**Adjusting the strain along [111] under uniaxial stress to obtain a chosen volume per atom for BeTe (zinc blende)**

To find the strain along [111] under uniaxial stress at which BeTe (zinc blende) has a volume per atom of 21.438 Å³, within 0.030 Å³, a series of GFN1-xTB calculations was run in tblite. Runs can be performed at -2, -1, 0, +1 and +2 %, and at no settings in between.

At +1 %, the first calculation gives a value of 21.562 Å³.
At this point the result is too high. It is known that stretching a crystal usually gives it more volume. This points the search toward -1 %, where the value is 21.279 Å³.
From the last two runs, a linear estimate puts the target at about +0.1 %. The closest setting available is 0 %, and there the result is 21.419 Å³.
That value is close enough to the target of 21.438 Å³, and no further runs are needed.